Which of 10 films that contain lanthanum has a density of states near the Fermi level of 0.73 states/eV per atom, within 0.02 states/eV per atom? We calculate the density of states near the Fermi level for one candidate at a time, using PBE in the unnamed code. Earlier calculations give the mean nearest-neighbour distance for each candidate. They are listed in the table below.

```
candidate         crystal structure                     film  mean nearest-neighbour distance (Å)
La2ScWTe2(100)                    –    9 Å, W at the surface                                2.852
Ba5LaAl4Si4(010)                  –  10 Å, La at the surface                                2.862
La4BiSb(100)                   I4mm                    7.0 Å                                3.324
CaLaCu4Ge4(010)                C2/m                    4.2 Å                                2.544
LaMn2Si2(101)                I4/mmm                   11.3 Å                                2.499
LaCu2Si2(100)                I4/mmm                    8.3 Å                                2.529
LiLaVO4(100)                 P4/nmm                    3.8 Å                                1.929
LaAs(110)                 rock salt                    6.6 Å                                3.039
La2ScFeO6(11-20)              P-6m2                    5.7 Å                                2.019
La2NiS4(100)                 I4/mmm                   11.7 Å                                2.542
```

Among films that contain lanthanum, a larger mean nearest-neighbour distance mostly goes with a higher density of states near the Fermi level. This is known from earlier results. It guided my choice.

1. First we calculate La2ScFeO6(11-20). It gives 0.21 states/eV per atom.
2. The result is below the target. The next candidate should have a larger mean nearest-neighbour distance. We choose CaLaCu4Ge4(010), at 2.544 Å. It gives 0.59 states/eV per atom.
3. The last two results give a linear estimate of about 2.737 Å for the mean nearest-neighbour distance. Among those left, La2ScWTe2(100) is nearest, at 2.852 Å. It gives 0.72 states/eV per atom.

It meets the target within the tolerance. The search needed three runs to find this crystal.